Using RPBE in VASP 6.6.1, we look for the strain along [0001] under uniaxial stress at which GaIn3O6 (R3) has a minimum direct gap of 1.441 eV, give or take 0.010 eV. The geometries used here come from an earlier relaxation with PBE. Calculations are available only at the following settings: -2.4, -1.2, 0, +1.2 and +2.4 %.

A first run at −2.4 % yields 1.479 eV. The first run used the setting at one end of the available range, and its result was too high. That leaves only the settings on one side, so the workflow moves on to −1.2 %, which gives 1.442 eV. That is close enough to 1.441 eV to fall within the tolerance, and the search stops after two runs.